Calculations with PBEsol in VASP 6.6.1 were used to determine the share of Sn replaced by Zr at which SnO2 (C2/m) attains a band gap of 1.105 eV, within 0.200 eV. Within this study, runs can be made at 0, 25, 50, 75 and 100 % and at no other setting.

The first run, at 25 %, gives 1.960 eV. The value exceeds the target, and with a single run the direction is unknown. At 75 %, a second calculation gives 3.705 eV. At 0 %, the setting closest to the linear estimate of 1 %, the result is 1.012 eV. The result agrees with the target of 1.105 eV within the tolerance, so the search stopped here.